Using the unnamed code and r2SCAN+D3(BJ)-ATM, the maximum gap near the Fermi level is calculated for candidates from a set of 15 point defects in crystals that contain zirconium, one at a time, until a value within 0.200 eV of 4.769 eV is found.

Values of distance to the site's neighbours for all candidates are available from earlier calculations and are given in the table.

| candidate | crystal structure | defect | mean distance to neighbours (Å) |
|---|---|---|---|
| ZrHf2S6 | P-3m1 | Cl-doped, cell of 36 atoms | 2.6763 |
| Zr3Se4S2 | R3 | Br-doped, cell of 36 atoms | 2.8458 |
| ZrSeS | C2/m | 12.5% N | 2.0659 |
| BaSrZr2O6 | I-42m | Hf-doped, cell of 40 atoms | 2.0849 |
| ZrTiS4 | P-3m1 | Bi-doped, cell of 24 atoms | 2.6638 |
| ZrGeTe4 | Cmc2_1 | Bi-doped, cell of 36 atoms | 3.0214 |
| ZrHf3Se3S5 | Cm | Sc-doped, cell of 24 atoms | 2.6096 |
| LiZrAlPd | F-43m | Mg-doped, cell of 32 atoms | 2.7921 |
| ZrTiSe2S2 | P3m1 | Br-doped, cell of 24 atoms | 2.7148 |
| BaZrO3 | cubic perovskite | Br-doped, cell of 40 atoms | 2.5144 |
| Ba2ZrSnO6 | Fm-3m | Sb-doped, cell of 40 atoms | 2.1080 |
| ZrGeO4 | P4/nbm | In-doped, cell of 24 atoms | 2.0436 |
| ZrSiO4 | I4_1/amd | B-doped, cell of 48 atoms | 1.4790 |
| ZrO2 | rutile | Hf-doped, cell of 24 atoms | 2.0893 |
| ZrHf2TiO8 | P-42m | Ta-doped, cell of 48 atoms | 2.1771 |

The choice is guided by earlier results for point defects in crystals that contain zirconium: in these, the maximum gap near the Fermi level is mostly smaller where the distance to the site's neighbours is larger. Candidate 1: Br-doped BaZrO3. Calculated maximum gap near the Fermi level: 3.547 eV. The value is too low. Ta-doped ZrHf2TiO8, with its smaller distance to the site's neighbours of 2.1771 Å, is calculated next and yields 3.488 eV. Contrary to the guiding assumption, Ta-doped ZrHf2TiO8 gives a value further from the target. Distance to the site's neighbours alone does not account for the result. Further candidates are calculated. To raise the result, In-doped ZrGeO4 is chosen, whose distance to the site's neighbours is smaller (2.0436 Å). Its value is 4.066 eV. Below target. Selecting a smaller distance to the site's neighbours: B-doped ZrSiO4, distance to the site's neighbours 1.4790 Å, result 4.731 eV. The value lies within the tolerance around the target of 4.769 eV, so this crystal is the one sought.